Screening crystals with the wurtzite structure for a target formation energy

Among 10 crystals with the wurtzite structure, I look for one whose formation energy is −0.28 eV/atom within 0.07 eV/atom. Each candidate gets its own vdW-DF-C09 calculation in SIESTA.

Earlier calculations provide the mean nearest-neighbour distance for all candidates, as follows.

```
candidate  mean nearest-neighbour distance (Å)
CuO                                       1.90
BN                                        1.57
InSb                                      2.84
ZnO                                       1.97
GeS                                       2.55
BiSe                                      2.91
CdSe                                      2.63
SiC                                       1.90
AlN                                       1.90
GaSb                                      2.67
```

I choose the next candidate using a trend seen earlier for crystals with the wurtzite structure: where the mean nearest-neighbour distance is larger, the formation energy is mostly higher as well.

First I calculate AlN and get −1.72 eV/atom.

That is too low, so I take a crystal with a larger mean nearest-neighbour distance next: BiSe, whose mean nearest-neighbour distance is 2.91 Å. It gives 0.00 eV/atom.

The straight line through the last two results crosses the target at a mean nearest-neighbour distance near 2.75 Å. The nearest candidate still open is GaSb, with 2.67 Å, and its result is −0.10 eV/atom.

That is too high, so I take a crystal with a smaller mean nearest-neighbour distance next: GeS, whose mean nearest-neighbour distance is 2.55 Å. It gives −0.33 eV/atom.

This is the crystal I was looking for, so the search ends here.